Task: find the strain along [010] under uniaxial stress at which the transverse strain of WMoO4 (Cmmm) reaches 0.18 %, within 0.03 %. We answer this with r2SCAN calculations in the unnamed code. Only the settings -1.5, -0.75, +0.75 and +1.5 % can be used for the runs.

Run 1 is at +1.5 %. We get -0.22 %. The current value is too low. Because a crystal that is stretched in one direction usually shrinks across it, the next setting is -0.75 %. This run gives 0.12 %.

The result moved toward the target but did not reach it. So we go on to -1.5 % and get 0.27 %. Settings -1.5 % and -0.75 % sit next to each other. The target 0.18 % falls between their results. Neither is close enough. The nearer one is -0.75 %, with 0.12 %. Drawing a line between them, we reach the target at about -1.05 %.